## Finding the share of Ge replaced by C that gives Si4Ge5Sn (Imm2) a set lattice parameter a

Which share of Ge replaced by C gives Si4Ge5Sn (Imm2) a lattice parameter a of 3.27 Å, within 0.03 Å? Each run is a PBE calculation in GPAW. Runs are limited to 0, 40, 60, 80 and 100 %.

Initial setting 100 % gives 3.19 Å.

First run at an extreme setting: the value is too low. All remaining settings lie on one side of it. Next is 80 %, with a result of 3.27 Å. That lies close enough to the target of 3.27 Å, and the search stops here after two runs.